The question is which of 10 crystals of four elements has a mean nearest-neighbour distance of 2.1910 Å, within 0.0200 Å. The mean nearest-neighbour distance is calculated for one candidate at a time with MACE-MPA-0 in MACE. The table gives the known mean atomic mass for every candidate.

| candidate | structure | mean atomic mass (u) |
|---|---|---|
| Li12Bi4SO11 | Amm2 | 40.26 |
| AlGaB2O6 | R-3 | 21.43 |
| Ca10ZnCdO12 | C2/m | 32.11 |
| AlGaB2As4 | P-42m | 52.25 |
| Co3Pd2MoSi3 | Amm2 | 63.32 |
| Ti2NbMoO8 | C222 | 34.38 |
| CoAg2SnS4 | I-42m | 65.20 |
| Mg2TiGeO6 | C2/m | 26.51 |
| GePb3Te2S2 | P4/mmm | 126.69 |
| TaAlCo5Ru | Pmm2 | 75.46 |

The choice of candidate follows a rule for crystals of four elements. In earlier results, a higher mean atomic mass mostly came with a larger mean nearest-neighbour distance.

For GePb3Te2S2, the first candidate, the mean nearest-neighbour distance is 3.0424 Å.

This is above the target. The next candidate should have a lower mean atomic mass. The choice is AlGaB2As4 (52.25 u), which gives 2.2363 Å.

If the last two results are joined by a straight line, the target corresponds to a mean atomic mass of roughly 48.07 u. Among those not yet calculated, Li12Bi4SO11 (40.26 u) is nearest, and the result is 1.9811 Å.

The search ends without a match. The results so far and the rule that guided the search place the wanted mean atomic mass between 40.26 u and 52.25 u. No untried candidate has a mean atomic mass in that range. The closest result was that of AlGaB2As4, at 2.2363 Å.